The mean nearest-neighbour distance of HfO2 (P2_1/c) is to reach 2.062 Å within 0.002 Å. The biaxial strain in the (001) plane needed is found by calculations with MACE-MPA-0 in MACE. The available settings are limited to -2.25, -1.5, -0.75 and 0 %.

First run at 0 % gives 2.080 Å. It is known that stretching a crystal usually moves its atoms apart. With the value too high, this favours −1.5 %, which gives 2.058 Å. The target lies between the results at −1.5 % and 0 %, so next −0.75 %: 2.069 Å. No setting meets the target of 2.062 Å. The neighbouring settings −1.5 % and −0.75 % bracket it, but neither is within tolerance. Closest is −1.5 % with 2.058 Å. A linear interpolation reaches the target at about −1.23 %.

Each run above, listed in sequence:

| strain (%) | mean nearest-neighbour distance (Å) |
|---|---|
| 0 | 2.080 |
| −1.5 | 2.058 |
| −0.75 | 2.069 |